The question is which share of Sn replaced by Ge brings the density of Sn3N4 (I-43d) to 5.50 g/cm³, within 0.04 g/cm³. It is answered by MACE-MPA-0 calculations carried out with MACE 0.3.16. Runs are available at 0, 66.7, 83.3 and 100 % and at no intermediate or further settings.

The run at 0 % is the first and gives 6.31 g/cm³. The first run used a setting at one end of the available range, and the result was too high. Only settings on one side are therefore left, and 66.7 % was run next. It gave 5.88 g/cm³.

The last step went in the right direction but not far enough, so the next run is at 83.3 %. It gives 5.68 g/cm³. The straight line through the two most recent results crosses the target at about 98 %. At 100 %, the nearest setting available, the result is 5.51 g/cm³. The result is within the tolerance, which ends the search. In total, four runs were needed.